Out of 12 films that contain gallium, one with a surface energy of 1.083 J/m² is sought, within 0.050 J/m². Each candidate is calculated in turn with SevenNet-0+D3(BJ) in SevenNet. Known values of the mean nearest-neighbour distance, from earlier calculations, are listed for each candidate below.

```
candidate          crystal structure   film  mean nearest-neighbour distance (Å)
GaAlSb2(11-20)                  P3m1  8.7 Å                               2.6450
GaIn4Sb3As2(010)                  Cm  6.7 Å                               2.6490
AlGa2N3(11-20)                  P3m1  9.5 Å                               1.8837
Ga2CuAgO4(11-20)               P-6m2  6.0 Å                               1.9031
Ga2InAs3(010)                   Imm2  6.1 Å                               2.4747
Al4GaSb2P3(11-20)                R3m  8.1 Å                               2.4230
GaCuTe2(110)                   I-42d  8.5 Å                               2.5529
Al2GaAsP2(010)                  Imm2  3.9 Å                               2.3276
Ga5As3P2(11-20)                  R3m  3.9 Å                               2.3797
AlGaO3(11-20)                    R3c  9.8 Å                               1.8623
GaInAsP(11-20)                  P3m1  4.1 Å                               2.4160
GaIn4P5(11-20)                   R3m  8.3 Å                               2.4678
```

Earlier results for films that contain gallium show that those with a larger mean nearest-neighbour distance mostly have a lower surface energy. This guides the choice of the next candidate.

The first calculation, for AlGa2N3(11-20), gives 2.214 J/m². The value lies above the target, so the next candidate needs a larger mean nearest-neighbour distance. Ga2InAs3(010), with 2.4747 Å, gives 0.732 J/m². A straight line through the last two results reaches the target at a mean nearest-neighbour distance near 2.3347 Å. Next is Al2GaAsP2(010), closest at 2.3276 Å, which gives 0.836 J/m². Joining the last two results by a straight line suggests a mean nearest-neighbour distance of about 1.9782 Å. Ga2CuAgO4(11-20), at 1.9031 Å, is the nearest remaining candidate and gives 1.104 J/m². That matches the target of 1.083 J/m², so this is the crystal sought. The search stops here.